The aim is to find the biaxial strain in the (0001) plane at which the mean nearest-neighbour distance of BaSi2 (CdI2 type) reaches 2.697 Å, to within 0.003 Å. This is answered with PBE calculations in GPAW. It should be borne in mind that the workflow permits runs at -4.5, -3, -1.5 and 0 % alone.

The first run, at 0 %, gives 2.741 Å. It is known that stretching a crystal usually moves its atoms apart. With the present value too high, the search therefore moves to −1.5 %, which returns 2.719 Å. The last two points, joined by a straight line, meet the target at around −3.0 %. Taking the nearest available setting, −3 %, the result is 2.698 Å. This is within tolerance of the target, so the search ends here.